To find a crystal among 12 crystals of space group I4/mmm that contain oxygen with a minimum direct gap of 2.8 eV (within 0.1 eV), candidates were calculated one after another at the HSE06@PBE level using GPAW. All calculations were carried out on structures that had been relaxed beforehand using PBE. For every candidate, the mean atomic mass was available beforehand and is given below.

```
candidate	mean atomic mass (u)
Na2HgO2	56
Sr4Sb2O	87
Sr4TaNbAl2O12	44
Ba4TaNbAl2O12	53
Sr4P2O	61
Li2MgNb2O7	28
Ba4Sb2O	116
Sr4Bi2O	112
Sr2SnO4	51
Ca4Sb2O	60
Nb2O5	38
Mg2SiO4	20
```

For crystals of space group I4/mmm that contain oxygen, earlier results indicate that the minimum direct gap is mostly smaller where the mean atomic mass is higher. We use this to guide the choice.

For the first candidate, Ba4Sb2O, the calculation gives 1.2 eV.

Being too low, this led us to a candidate with a lower mean atomic mass, namely Sr4Sb2O (87 u), for which the calculation gives 1.8 eV.

On a linear estimate, the target should be met at a mean atomic mass near 39 u. Nb2O5, with a mean atomic mass of 38 u, is the nearest of the remaining crystals and gives 2.9 eV.

As this value agrees with 2.8 eV within the tolerance, this is the crystal sought, and the search ends here.